At what share of N replaced by C does the formation energy of Hf2Ti2NbN5 (Imm2) come to -1.498 eV/atom, within 0.040 eV/atom? The runs below, done with r2SCAN in the unnamed plane-wave code, answer this. Keep in mind that we can run it at 0, 40, 60, 80 and 100 %, and at no other setting.

I started at 100 %, which gave -0.996 eV/atom. The first run was at one end of the available settings, and its result came out too high. That leaves only the settings on one side, so the next run used 80 %, which gives -1.188 eV/atom. A linear estimate from the last two runs gives about 48 %. The next run was therefore at 40 %, the nearest available setting, with a result of -1.503 eV/atom. With -1.503 eV/atom at 40 %, the target is met. In all, this took three runs.

Here are all the runs described above, in the order I made them.

| share replaced (%) | formation energy (eV/atom) |
|---|---|
| 100 | -0.996 |
| 80 | -1.188 |
| 40 | -1.503 |